The aim is to find which of 10 crystals that contain tantalum has a formation energy of -0.59 eV/atom, within 0.03 eV/atom. The formation energy is calculated with PBEsol in the unnamed plane-wave code, one candidate at a time.

Earlier calculations provide the mean nearest-neighbour distance for every candidate. These values are collected in the following table.

| candidate | structure | mean nearest-neighbour distance (Å) |
|---|---|---|
| TiTaSi2 | Pmc2_1 | 2.475 |
| ZrTa2MoSi2 | Fmm2 | 2.600 |
| Ta4WMo5 | P4/mmm | 2.750 |
| Ta2Nb4C3 | P-3m1 | 2.178 |
| TaNb6 | I4/mmm | 2.832 |
| TaMo2 | CdI2 type | 2.734 |
| TaAgS3 | Cmcm | 2.467 |
| Ta2C | Fd-3m | 2.168 |
| SrTaZnO4 | I4mm | 1.997 |
| ZrTaGe2 | P4/mmm | 2.640 |

Among crystals that contain tantalum, a larger mean nearest-neighbour distance has mostly gone together with a higher formation energy in earlier results, and the search uses this as a guide.

The first candidate is TaMo2, and its formation energy comes out as -0.11 eV/atom.

The value is above the target. The next candidate therefore has a smaller mean nearest-neighbour distance: TiTaSi2, at 2.475 Å, gives -0.69 eV/atom.

As the result falls short of the target, we turn to a crystal with a larger mean nearest-neighbour distance, namely ZrTa2MoSi2 (2.600 Å), which yields -0.57 eV/atom.

This crystal is therefore the one that was looked for, and the search ends here.